The mean nearest-neighbour distance of crystals that contain tin and the choice of a candidate

The search is for a crystal among 13 crystals that contain tin whose mean nearest-neighbour distance is 2.50 Å, within 0.03 Å. Candidates are calculated one at a time with LAK in VASP. The candidates and their known mean atomic masses are as follows.

```
candidate          structure  mean atomic mass (u)
Si2Sn                   P3m1                  58.3
Sn2O3                 P2_1/c                  57.1
Fe2RuSn                F-43m                  82.9
ScZnAlSnN4                Pm                  39.0
SrSnSe3     cubic perovskite                  88.6
Sc2ZnSnN4                 Pm                  41.3
Si3Ge5SnPb                Cm                  77.3
SiSn               NiAs type                  73.4
Si3Sn2Pb3               P3m1                 117.9
K2SnCl6                Fm-3m                  45.5
TiSnPb2O6                R3m                  67.7
Ni3Cu3Sn2               Amm2                  75.5
SiSn                    Pmma                  73.4
```

Previous results for crystals that contain tin show mean atomic mass and mean nearest-neighbour distance rising mostly together, those with a higher mean atomic mass having a larger mean nearest-neighbour distance. This guides the selection.

1. First, TiSnPb2O6 is calculated. Its mean nearest-neighbour distance comes out as 2.09 Å.
2. The result is too low. The next candidate therefore has a higher mean atomic mass: SrSnSe3, at 88.6 u, which gives 2.89 Å.
3. By a linear estimate, a mean atomic mass of about 78.4 u should meet the target. Among the remaining crystals, Si3Ge5SnPb lies nearest with 77.3 u. Its result is 2.50 Å.

With this result the search is complete after three runs, and this crystal is the one sought.